Target change in volume per atom of PbS (Cmcm): search over the pressure

We search for the pressure that gives PbS (Cmcm) a change in volume per atom of -12.5 % within 0.4 %. The change in volume per atom is calculated with r2SCAN+rVV10 in VASP. Only the settings 2, 4, 6 and 8 GPa are available for calculation.

Run 1 is at 2 GPa and gives -4.4 %.

At the starting setting, which lies at one end of the range, the value came out too high. All remaining candidates lie on one side of this setting. Of these, 4 GPa was run next. Its result is -7.6 %.

A linear estimate from the last two runs places the target near 7.1 GPa. The run at 8 GPa, the nearest available setting, gives -12.4 %.

The deviation from -12.5 % is within the tolerance. In total, the search took three runs.